This search targets a lattice parameter a of 5.043 Å (within 0.020 Å) for TiH2 (fluorite), varying the share of H replaced by F. All runs use PBEsol in VASP. Runs can be performed at 0, 12.5, 62.5, 87.5 and 100 %, but not at any intermediate setting.

Our first run is at 100 % and gives 5.097 Å. Starting from an extreme setting, the first result came out too high. This leaves the settings on one side only, and the next run, with 87.5 %, yields 5.050 Å. This matches the target of 5.043 Å within the tolerance, so the search ends.